The task is to find the share of Al replaced by Sc at which Al3GaB2N6 (Cm) has a refractive index of 2.37, to within 0.02. Calculations with PBE, run in the unnamed plane-wave code, are used for this. For this question, the available settings are 0, 33.3, 66.7 and 100 % only.

The search starts at 100 %. The result there is 2.66.

An extreme setting was used first, and the value it produced is above the target. Because no setting lies further out, the search proceeds inward to 66.7 %, which gives 2.53.

A straight line through the last two runs reaches the target at about 26 %. The nearest available setting is 33.3 %, which gives 2.38.

This agrees with the target of 2.37 to within the tolerance, which ends the search after three runs.